# Matching a wanted Young's modulus within crystals that contain barium: a computational search

We search 14 crystals that contain barium for one with a Young's modulus of 90 GPa (to within 8 GPa), calculating candidates one by one with SevenNet-0 in SevenNet.

Earlier calculations provide the following volumes per atom for the candidates.

| candidate | structure | volume per atom (Å³) |
|---|---|---|
| BaGa4Sn | P3m1 | 24.99 |
| BaPbO3 | Imma | 16.52 |
| BaSrHfTiO6 | Pmm2 | 13.77 |
| BaSrHfTiO6 | F-43m | 13.57 |
| BaTiSO2 | Pm | 18.33 |
| Ba2ZrTaO6 | Fm-3m | 14.77 |
| BaSrPb2O6 | P4/mmm | 16.16 |
| BaTiTe3 | P6_3/mmc | 32.08 |
| Ba2ReGeO6 | P-3m1 | 14.94 |
| Ba2TeO5 | C2/c | 16.65 |
| BaSrTiPbO6 | Pmm2 | 14.77 |
| Ba2TiPbO6 | P4mm | 15.08 |
| BaSrTiNbO6 | P4mm | 13.41 |
| Ba2SrCaAg4Bi4 | C2/m | 31.62 |

Since earlier results for crystals that contain barium mostly pair a larger volume per atom with a lower Young's modulus, we choose candidates accordingly.

1. We start with Ba2ZrTaO6, which gives 189 GPa.
2. To bring the value down, the search moves to a larger volume per atom and takes BaGa4Sn (24.99 Å³), which gives 14 GPa.
3. By a linear estimate the target lies at a volume per atom of about 20.55 Å³. BaTiSO2 (18.33 Å³) is the nearest candidate left and gives 73 GPa.
4. The last two results point, on a straight line, to a volume per atom of about 16.41 Å³. The nearest remaining crystal is BaPbO3, with 16.52 Å³, giving 79 GPa.
5. The result is below the target. Next is Ba2TiPbO6, with a smaller volume per atom of 15.08 Å³, giving 153 GPa.
6. Fitting a straight line to the last two results gives a volume per atom near 16.31 Å³. Running BaSrPb2O6, at 16.16 Å³, yields 111 GPa.

After six runs, the search ends without a match. The results so far, together with the rule guiding the search, place the wanted volume per atom between 16.16 Å³ and 16.52 Å³, but none of the untried candidates falls in that range. The closest result was that of BaPbO3, at 79 GPa.